The search looks among 9 crystals that contain cadmium for one with a band gap of 0.81 eV, to within 0.10 eV. Candidates are calculated one after the other with G0W0@PBEsol in VASP. The geometries come from an earlier relaxation with r2SCAN.

The table below gives the mean atomic mass of every candidate, which is known in advance.

| candidate | structure | mean atomic mass (u) |
|---|---|---|
| CdBiO3 | R3 | 73.88 |
| Mg5CdTe6 | P31m | 83.29 |
| CaCdC2O6 | R-3 | 27.25 |
| Cd4Se3S | P3m1 | 89.83 |
| Zn3CdO4 | P-4m2 | 46.57 |
| CdPd | CsCl type | 109.41 |
| Zn5CdO6 | R32 | 44.61 |
| CdSbO3 | R3 | 56.43 |
| Cd2BiSbO6 | R3 | 65.16 |

In earlier results for crystals that contain cadmium, mean atomic mass and band gap have mostly moved in opposite directions, a higher mean atomic mass going with a smaller band gap. This helps decide which candidate to try.

For the first candidate, CdSbO3, the result is 2.13 eV. That is too high, so a crystal with a higher mean atomic mass comes next: CdBiO3, whose mean atomic mass is 73.88 u. It gives 1.67 eV. Joining the last two results with a straight line points to a mean atomic mass of roughly 106.50 u. Of those left, CdPd, at 109.41 u, is nearest. It gives 0.00 eV. On a straight line through the two latest results, the target corresponds to a mean atomic mass near 92.18 u. Next is Cd4Se3S, the closest of those left at 89.83 u. It gives 1.22 eV. The search ended without a match. Judging by the results so far and the rule that guided the search, the wanted crystal should have a mean atomic mass between 89.83 u and 109.41 u, but none of the untried candidates falls in that range. The closest result was that of Cd4Se3S, at 1.22 eV.